Finding a target effective electron mass among crystals that contain cadmium

We search 13 crystals that contain cadmium for an effective electron mass of 0.054 mₑ, within 0.007 mₑ. Each candidate is calculated in turn with PBEsol in VASP.

The band gap of each candidate is known from earlier calculations. The values are listed below.

| candidate | structure | band gap (eV) |
|---|---|---|
| Al3InCd2Se8 | C2 | 1.647 |
| Cd2HgS3 | I-4m2 | 0.438 |
| Cs2CdS2O6 | R-3m | 3.285 |
| NaAlCd2Te4 | I-42m | 1.146 |
| CaZn2CdO4 | P3m1 | 0.798 |
| Cd4SeS3 | P-43m | 0.841 |
| MgZnCdS3 | C222_1 | 2.007 |
| MgGa4CdO8 | F-43m | 2.288 |
| ZnCd3Se4 | P-43m | 0.615 |
| MgZn3Cd4Te5Se3 | Pm | 0.633 |
| MgZnCd2Se4 | Cm | 0.987 |
| CaCdAsI | Pmm2 | 1.026 |
| Mg3Cd4HgSe4S4 | P3m1 | 1.161 |

Earlier results for crystals that contain cadmium show that those with a larger band gap mostly have a larger effective electron mass. This guides the choice of candidate.

First comes MgGa4CdO8. Its result is 0.240 mₑ. The result is too high. We turn to a smaller band gap and choose Mg3Cd4HgSe4S4 (1.161 eV). It yields 0.133 mₑ. This lies above the target. We therefore try MgZn3Cd4Te5Se3, whose band gap is smaller, at 0.633 eV. Its result is 0.076 mₑ. This is too high. So a crystal with a smaller band gap is next: Cd2HgS3, with a band gap of 0.438 eV. It gives 0.058 mₑ. This meets the target of 0.054 mₑ, so the search ends here.